# Locating the biaxial strain in the (001) plane at which Bi2S3 (Pnma) reaches a target in-plane stress

Target: an in-plane stress of 1.780 GPa for Bi2S3 (Pnma), within 0.200 GPa. Variable: biaxial strain in the (001) plane. Method: PBE+D3(BJ) in Quantum ESPRESSO. The available settings are limited to -2.4, -1.2, +1.2 and +2.4 %.

The first run, at -2.4 %, gives -2.255 GPa.
More stretching needs more tensile stress. With the value too low, the next run uses +1.2 % and gives 0.933 GPa.
By a linear estimate the target lies at about +2.2 %. The next run is at the nearest available setting, +2.4 %: 1.724 GPa.
This is within tolerance. The search ends.